A search was made for the biaxial strain in the (0001) plane that brought the strain normal to the plane of AlGaPN (P3m1) to 0.5 %, within 0.1 %, using calculations with LDA in CP2K. Only the settings -2, -1, +1 and +2 % were accessible to the calculations.

At +2 %, the initial calculation yielded −1.0 %. The current value was too low, and because a crystal that is stretched in a plane usually gets thinner across it, the search turned to the side this implied. At +1 % the result was −0.5 %. The last two results, joined by a straight line, pointed to roughly −1.0 %. Since −1 % was the nearest available setting, the run was made there, giving 0.5 %. This value satisfied the tolerance set for the target, and the search finished after three runs in total.

The table below lists each of these runs in the order in which it was performed.

```
strain (%)	normal strain (%)
2	-1.0
1	-0.5
-1	0.5
```